Among 9 crystals of three elements, a crystal with an elastic constant C33 of 57.3 GPa within 5.0 GPa is sought. The elastic constant C33 is calculated for one candidate at a time, with PBE in VASP 6.6.1. Earlier calculations give the mean nearest-neighbour distance of every candidate, as listed in the following table.

```
candidate         mean nearest-neighbour distance (Å)
Cs2ClF (R-3m)                                  3.2197
In2BAs3 (P3m1)                                 2.3886
CsTlCl2 (P-3m1)                                3.3577
Zn3Te2Se (P3m1)                                2.5779
Ca2NF (P-3m1)                                  2.4632
Mg4ZnS5 (I4/m)                                 2.5820
MnCdTe2 (R3m)                                  2.7717
SrAgN (P4_2/mmc)                               2.2765
HfSiC2 (R3m)                                   1.9759
```

For crystals of three elements, earlier results indicate that the elastic constant C33 is mostly lower where the mean nearest-neighbour distance is larger. Candidates are chosen accordingly.

The search starts with CsTlCl2, which gives 28.7 GPa.

As the last value lies below the target, Cs2ClF, with a smaller mean nearest-neighbour distance of 3.2197 Å, follows. It yields 25.3 GPa.

The value obtained for Cs2ClF moved in the wrong direction, so the mean nearest-neighbour distance alone does not decide the outcome. Further candidates are calculated. A smaller mean nearest-neighbour distance is sought because the last value is too low. The candidate MnCdTe2 (2.7717 Å) is taken and gives 57.5 GPa.

The target of 57.3 GPa is met, so this is the crystal that was looked for.